Finding the biaxial strain in the (001) plane at which CsCdIF2 (Pmmm) reaches the wanted in-plane stress

We look for the biaxial strain in the (001) plane at which CsCdIF2 (Pmmm) has an in-plane stress of -0.3 GPa, within 0.1 GPa. All runs use PBE in GPAW. Runs are possible only at -1, -0.5, +0.5 and +1 %.

At +1 %, the first run gives 0.6 GPa.

So far the result is too high, and more stretching needs more tensile stress. The search therefore moves to -0.5 %, giving -0.3 GPa.

That lies within tolerance of the target of -0.3 GPa. The search ends after two runs.